Adjustment of biaxial strain in the (111) plane to reach a chosen strain normal to the plane for Mn3SnC (Pm-3m)

The question addressed here is at which biaxial strain in the (111) plane the strain normal to the plane of Mn3SnC (Pm-3m) equals 2.050 % to within 0.200 %. Calculations with PBEsol in VASP 6.6.1 are used to answer it. The available runs are restricted to the settings -2.4, -1.2, +1.2 and +2.4 %.

The initial run is made at +2.4 % and gives -1.920 %. As the current value is too low and a crystal that is stretched in a plane usually gets thinner across it, the search moves to -1.2 %. The result there is 1.005 %. A linear estimate from the last two runs places the target near -2.5 %. The closest setting available, -2.4 %, yields 2.042 %. This lies within the tolerance, and the search is complete after three runs.